The search covered 12 crystals of space group P-3m1 that contain selenium, and the aim was a formation energy of -0.757 eV/atom, within 0.030 eV/atom. The formation energy was obtained for each candidate in turn with PBEsol in Quantum ESPRESSO. Already known for all candidates was the mean atomic mass, as shown in the following table.

```
candidate   mean atomic mass (u)
Sn3SeS2                     83.2
Mg6Te5Se                    71.9
MgPb2Se3                   112.6
TiCrSe2                     64.5
Hg6Te5Se                   160.0
KAu3Se2                    131.3
SrCa2Se3                    67.4
Cd6Te5Se                   116.0
Zn6Te5Se                    92.4
Cd3Se2S                     87.9
Ba2NiPtSe6                 100.2
Bi3Se2S                    136.2
```

The selection was guided by earlier results for crystals of space group P-3m1 that contain selenium, in which the formation energy was mostly higher where the mean atomic mass was higher. The first candidate was KAu3Se2, whose formation energy came out at -0.341 eV/atom. Since the result was too high, the search moved to MgPb2Se3, a crystal with a lower mean atomic mass of 112.6 u. Its value was -0.745 eV/atom. The crystal examined last was accordingly the one being looked for.